The task in this exercise is to find the thickness of a film with (100) faces that brings the work function of BaAl4 (I4/mmm) to 3.615 eV, to within 0.009 eV, using PBE as implemented in GPAW 26.7.0. Calculations are available only at the following settings: 6.9, 9.1, 11.4 and 13.7 Å.

The first run, at 13.7 Å, gives 3.446 eV. Our first choice was an extreme setting, and it produced a value that is too low. Only one side of the range is left to search. Running 9.1 Å gives 3.473 eV.

The last step helped but did not go far enough. At 6.9 Å the result is 3.617 eV. Since this result is within the tolerance of the target, no further run is needed.